The question is at which pressure the mean nearest-neighbour distance of PdPt5Ge3 (Amm2) reaches 2.4961 Å, to within 0.0010 Å. We answer it by calculation with PET-MAD-S 1.6 in UPET 0.3.1. It is worth stating the constraint explicitly: the only settings available for runs are 0, 4, 8 and 12 GPa.

A first run at 12 GPa yields 2.4782 Å. The value so far is too low. Since pressure usually brings the atoms closer together, the next setting should lie on the side this indicates, and so we take 8 GPa, which gives 2.4861 Å. A linear estimate from the last two runs puts the target at roughly 2.9 GPa. The nearest setting is 4 GPa, which gives 2.4959 Å. This result is within the tolerance, so the search is finished.